### Search of crystals that contain barium for a wanted formation energy

The question is which of 13 crystals that contain barium has a formation energy of −3.3284 eV/atom, within 0.1000 eV/atom. The formation energy is calculated with PBEsol in VASP, one candidate at a time.

From earlier calculations, the volume per atom of each candidate is already known:

```json
[
  {"candidate": "BaEuTi2O6", "structure": "P4/mmm", "volume per atom (Å³)": 12.14},
  {"candidate": "BaTiIr6Si4", "structure": "P6/mmm", "volume per atom (Å³)": 16.27},
  {"candidate": "Ba3Zr3In2N2", "structure": "P-4m2", "volume per atom (Å³)": 24.22},
  {"candidate": "BaCaSn2O6", "structure": "P4/mmm", "volume per atom (Å³)": 13.56},
  {"candidate": "BaC2S2N2", "structure": "C2/c", "volume per atom (Å³)": 20.99},
  {"candidate": "BaSc2ZrO6", "structure": "I-42m", "volume per atom (Å³)": 12.75},
  {"candidate": "BaSc2SnO6", "structure": "R32", "volume per atom (Å³)": 13.27},
  {"candidate": "CsRbBa2Cl6", "structure": "P4/mmm", "volume per atom (Å³)": 41.95},
  {"candidate": "BaSrIr2O6", "structure": "P4/mmm", "volume per atom (Å³)": 12.65},
  {"candidate": "Ba2TiPbO6", "structure": "Pmm2", "volume per atom (Å³)": 14.27},
  {"candidate": "Rb2BaZnF6", "structure": "P4/mmm", "volume per atom (Å³)": 20.42},
  {"candidate": "BaGe6N8", "structure": "Imm2", "volume per atom (Å³)": 13.78},
  {"candidate": "BaSrBi5Sb", "structure": "P4/mmm", "volume per atom (Å³)": 31.41}
]
```

To pick the next candidate, it helps that earlier results for crystals that contain barium show the formation energy mostly rising with the volume per atom: a larger volume per atom tends to mean a higher formation energy.

1. For Rb2BaZnF6, the first candidate, the calculation gives −2.8150 eV/atom.
2. That is too high, so a crystal with a smaller volume per atom comes next: BaTiIr6Si4, whose volume per atom is 16.27 Å³. It gives −0.5112 eV/atom.
3. Here BaTiIr6Si4 breaks the rule of thumb, moving away from the target, so more than volume per atom matters. With the last result too high, BaEuTi2O6 follows (volume per atom 12.14 Å³, which is smaller), and it gives −3.2652 eV/atom.

It falls within the tolerance, so the crystal has been found.